## MgCd2HgSe4 (I-42m): finding the biaxial strain in the (001) plane that gives a chosen in-plane stress

At what biaxial strain in the (001) plane does the in-plane stress of MgCd2HgSe4 (I-42m) reach 1.082 GPa, within 0.100 GPa? Calculations with HSE06 in the unnamed code answer this question. Only the settings -2.4, -1.2, +1.2 and +2.4 % can be computed.

We begin at -2.4 %. The result is -1.172 GPa. The value so far is too low. It is known that more stretching needs more tensile stress. The next setting is therefore +1.2 %, on the side this points to. It gives 0.532 GPa. By a linear estimate, the target lies at about +2.4 %. The closest setting we can use is +2.4 %, which gives 1.031 GPa. This lies within the tolerance. The search ends here.

All of these runs are collected in the following table. They appear in the order in which they were carried out.

| strain (%) | in-plane stress (GPa) |
|---|---|
| -2.4 | -1.172 |
| 1.2 | 0.532 |
| 2.4 | 1.031 |